# Searching among crystals that contain molybdenum for a given Debye temperature

In this exercise we look among 12 crystals that contain molybdenum for one with a Debye temperature of 601 K, within 20 K. The Debye temperature is calculated for one candidate at a time with PET-OMat-S in UPET.

Before starting, we gather the volume per atom of each candidate from earlier calculations in the following table.

```json
[
  {"candidate": "Ta2Mo3CN4 (P3m1)", "volume per atom (Å³)": 10.556},
  {"candidate": "MoSi3C4 (P-43m)", "volume per atom (Å³)": 11.246},
  {"candidate": "Mo6Si2Ge (P-62m)", "volume per atom (Å³)": 14.992},
  {"candidate": "Cr3Mo3Sn2 (R32)", "volume per atom (Å³)": 15.342},
  {"candidate": "Nb3AlAgMo3 (Pmm2)", "volume per atom (Å³)": 16.836},
  {"candidate": "MoSnS4 (Cmmm)", "volume per atom (Å³)": 21.834},
  {"candidate": "LiNbMoO6 (R3)", "volume per atom (Å³)": 12.315},
  {"candidate": "Al10WMo (P321)", "volume per atom (Å³)": 15.386},
  {"candidate": "NbWMo2 (Cmmm)", "volume per atom (Å³)": 16.449},
  {"candidate": "Cr2Mo2CN3 (P3m1)", "volume per atom (Å³)": 9.261},
  {"candidate": "Al2RhMo (P4/mmm)", "volume per atom (Å³)": 14.470},
  {"candidate": "Ta3MoC4 (Pm-3m)", "volume per atom (Å³)": 11.028}
]
```

We can guide the search with a trend seen in earlier results for crystals that contain molybdenum: where the volume per atom is larger, the Debye temperature is mostly lower. Our first choice is Mo6Si2Ge. Its Debye temperature is 372 K. Too low. A crystal with a smaller volume per atom should bring us closer, so we try Ta2Mo3CN4 with 10.556 Å³, which gives 612 K. This matches the target of 601 K, so the search stops after two runs.